The question is which of 10 crystals that contain potassium has a volume per atom of 16.58 Å³, within 0.10 Å³. The volume per atom is calculated with PBE+U in VASP 6.6.1, for one candidate at a time. The table lists each candidate with its mean atomic mass, which is already known.

<table>
<tr><th>candidate</th><th>mean atomic mass (u)</th></tr>
<tr><td>KNbV2O8 (R-3)</td><td>30.2</td></tr>
<tr><td>K2LiGdCl6 (Fm-3m)</td><td>45.5</td></tr>
<tr><td>KV3F10 (P6_3mc)</td><td>27.3</td></tr>
<tr><td>K3FeCuO4 (Cmcm)</td><td>33.4</td></tr>
<tr><td>Rb2KMnF7 (P4/mbm)</td><td>36.2</td></tr>
<tr><td>K5FeCo2O6 (I-42d)</td><td>33.2</td></tr>
<tr><td>Rb2KFe3O6 (P-1)</td><td>39.5</td></tr>
<tr><td>KMnCoF6 (Imma)</td><td>29.7</td></tr>
<tr><td>K5CoO4 (Pmn2_1)</td><td>31.8</td></tr>
<tr><td>KMnCrF6 (Imma)</td><td>28.9</td></tr>
</table>

The choice is guided by earlier results. For crystals that contain potassium, those with a higher mean atomic mass mostly show a larger volume per atom.

The first calculation is for Rb2KMnF7. Its volume per atom is 17.97 Å³.

This is too high. So the next candidate should have a lower mean atomic mass. It is K3FeCuO4, with a mean atomic mass of 33.4 u. It gives 17.60 Å³.

The value is too high. So the search moves to a lower mean atomic mass. The next candidate is K5CoO4 (31.8 u), which gives 20.03 Å³.

The value for K5CoO4 does not follow the rule of thumb. It moved away from the target. Other factors besides the mean atomic mass matter. The search continues. Since the result is too high, KV3F10 is chosen next for its lower mean atomic mass of 27.3 u. The result is 16.59 Å³.

This crystal fits. Four runs were made in all.